In this part we want to find the share of Si replaced by Sn at which the mean nearest-neighbour distance of SiGe (zinc blende) reaches 2.498 Å, within 0.010 Å. To answer this we ran calculations with PBEsol in SIESTA. The calculations could be done at 0, 25, 50, 75 and 100 % only.

The run at 100 % comes out at 2.666 Å. The value from the first run, at the extreme setting, was too high. With only one direction left to go, we moved on to 50 %. This run gave 2.499 Å. This is close enough to 2.498 Å, and we are done after two runs.